Which of 11 crystals that contain tin has an effective electron mass of 0.416 mₑ, within 0.010 mₑ? The effective electron mass is calculated with LAK in VASP, one candidate at a time. The crystal structures had been relaxed with PBE before these calculations. Values of the band gap for all candidates come from earlier calculations and are shown here.

```
candidate,structure,band gap (eV)
TiSiSnO6,P1,3.998
Si3Sn2C5,P3m1,1.675
GeSn2C3N8,Pm,1.103
SnO2,rutile,1.681
ScGaSnO5,P2/m,2.889
Sn3N4,P31c,0.768
GeSnO4,Pmn2_1,1.603
LiAlSn2O6,Pmm2,0.503
Cd2SiSnN4,Pc,1.197
Sn4Bi3SbO14,R-3m,2.724
Zn2SiSnN4,Pc,1.906
```

The search is guided by earlier results for crystals that contain tin, in which those with a larger band gap mostly also have a larger effective electron mass.

LiAlSn2O6 is calculated first. Its effective electron mass is 0.266 mₑ.

This is too low, so a crystal with a larger band gap is next: Cd2SiSnN4, whose band gap is 1.197 eV. It gives 0.174 mₑ.

Against the rule of thumb, Cd2SiSnN4 took the result further from the target. The band gap is therefore not all that matters, and the search proceeds. With the value too low, a candidate with a larger band gap follows. Zn2SiSnN4, whose band gap is 1.906 eV, gives 0.222 mₑ.

The result is too low. Turning to a larger band gap, the next candidate is Sn4Bi3SbO14 (2.724 eV), which gives 0.413 mₑ.

With this, the search has found the crystal it was looking for after four runs.